The question in this section is which of 12 crystals of space group Cmmm that contain gallium has a maximum zone-centre phonon frequency without LO shift of 264.5 cm⁻¹, to within 30.0 cm⁻¹. The maximum zone-centre phonon frequency without LO shift was calculated one candidate at a time with MACE-MPA-0 in MACE 0.3.16. Earlier calculations give the volume per atom for every candidate, as shown in the following table.

```
candidate	volume per atom (Å³)
VGaO4	10.317
Cr4AlGaB4	9.544
TaGa	16.797
GaFe5	12.165
Ta2AlGa	16.649
ScAlGa2N4	9.924
Ti2AlGa	15.866
GaFe2B2	8.982
LaGaInPd	23.491
La2AlGa3Ni2	20.046
YScGa2N4	11.759
Mn4AlGaB4	9.154
```

The choice of candidates was guided by earlier results for crystals of space group Cmmm that contain gallium, in which a larger volume per atom is mostly accompanied by a lower maximum zone-centre phonon frequency without LO shift. The first candidate is VGaO4, and its maximum zone-centre phonon frequency without LO shift comes out as 735.9 cm⁻¹. The value is above the target, so the next candidate has a larger volume per atom. This is TaGa (16.797 Å³), which gives 195.6 cm⁻¹. Based on a straight line through the last two results, the volume per atom needed is about 15.971 Å³. The closest remaining candidate is Ti2AlGa (15.866 Å³), giving 307.1 cm⁻¹. A linear estimate based on the last two results suggests a volume per atom of about 16.222 Å³. Of the remaining crystals, Ta2AlGa (16.649 Å³) lies nearest to this, and its result is 259.4 cm⁻¹. Since this is within the tolerance, the search ended here with the crystal that was being looked for, having needed four runs.